The task is to find the pressure at which the longitudinal speed of sound of Li2S (antifluorite) reaches 8.2 km/s, within 0.1 km/s, using PBE calculations in VASP. The available settings were limited to 0, 5, 10, 15 and 20 GPa.

The first run, at 5 GPa, gives 7.8 km/s. A second run at 10 GPa is needed, because the value is too low and one point alone does not show the direction. It gives 8.2 km/s. Here the target of 8.2 km/s is met within the tolerance, after two runs in total.